This search aims to identify, among 11 crystals that contain cobalt, one whose mean nearest-neighbour distance equals 2.3061 Å within 0.0200 Å. The mean nearest-neighbour distance of each candidate is computed individually with LDA in VASP 6.6.1.

The candidates are listed below together with their mean atomic mass, which is known in advance.

```
candidate,structure,mean atomic mass (u)
LaCo3B,Pm-3m,65.3
CoCuBC,Amm2,36.3
CaCo2S4,spinel,40.9
CoNi3,R-3m,58.8
AlCo6Mo,P4/mmm,59.6
Co3Pd3Sb2,P4mm,92.4
CoNi3Sn8,P4/mmm,98.7
TiNbCo6,P4/mmm,61.8
Co2RuSi,Heusler,61.8
CoNiCu2,P4mm,61.2
CoAg2Sn,Heusler,98.3
```

In earlier results for crystals that contain cobalt, the mean nearest-neighbour distances and mean atomic masses mostly rise together: a higher mean atomic mass goes with a larger mean nearest-neighbour distance. The search draws on this. The first crystal taken up is CoAg2Sn, and its mean nearest-neighbour distance is found to be 2.7350 Å. Since the value exceeds the target, the next candidate should have a lower mean atomic mass. The calculation for TiNbCo6, whose mean atomic mass is 61.8 u, gives 2.4740 Å. Joining the last two results by a straight line places the target near a mean atomic mass of 38.3 u. Among the candidates left, CoCuBC (36.3 u) is the closest, and its calculation yields 1.8109 Å. A linear estimate through the last two points indicates a mean atomic mass of about 55.3 u for the target. The remaining candidate nearest to this is CoNi3, at 58.8 u, which gives 2.4127 Å. This is above the target, so a crystal with a lower mean atomic mass is taken next. The choice is CaCo2S4, whose mean atomic mass is 40.9 u, and it gives 2.3022 Å. This lies within the tolerance, and the crystal is accordingly the one being looked for.